At which biaxial strain in the (010) plane does the strain normal to the plane of CoNi2Pd (Pmm2) come to −1.389 %, within 0.200 %? This question is answered here with PET-OMat-S calculations in UPET 0.3.1. Only the settings -2.4, -1.2, +1.2 and +2.4 % were available for the runs.

The search begins at −2.4 %, where the result is 1.649 %. Physics gives a clear hint here: a crystal that is stretched in a plane usually gets thinner across it. With the value too high, the next setting to try was −1.2 %, and it produced 0.876 %. From a linear estimate based on the last two runs, the target should be reached at about +2.3 %. Running at the nearest available setting, +2.4 %, gives −1.893 %. The last two runs give a straight line that meets the target at roughly +1.7 %, and the run at the closest available setting, +1.2 %, gives −0.940 %. Neither +1.2 % nor +2.4 % meets the tolerance, although the target of −1.389 % lies between their results and the two settings are neighbours. The closest result is −0.940 %, from +1.2 %. Drawing a straight line between both results gives about +1.8 % for the target.